### Finding a crystal with a set effective hole mass among crystals that contain scandium

To find which of 9 crystals that contain scandium reaches an effective hole mass of 1.144 mₑ within 0.040 mₑ, we ran AM05 calculations in VASP 6.6.1, one candidate at a time. We did not relax the structures again. They had been relaxed earlier with PBE. Earlier calculations had given the band gap for every candidate, as shown in the following table.

```
candidate,band gap (eV)
Cs2KScH6 (Fm-3m),2.7
Y3ScAl6In2N12 (P31m),1.8
ScAl2In3N6 (P31m),1.3
YScInN3 (I4mm),0.6
CsRbKScH6 (F-43m),2.8
YSc6InN8 (C2/m),0.3
Sc2Si3N4O3 (P-42_1m),2.3
YScAl2O6 (Imm2),3.8
ScPb2SbO6 (Imm2),2.8
```

The choice followed earlier results for crystals that contain scandium, in which a larger band gap was mostly accompanied by a larger effective hole mass.

1. The search began with ScPb2SbO6. Its effective hole mass was 0.736 mₑ.
2. This was too low, so a crystal with a larger band gap came next: YScAl2O6, whose band gap is 3.8 eV. It gave 1.157 mₑ.

So this was the crystal in question, found after two runs.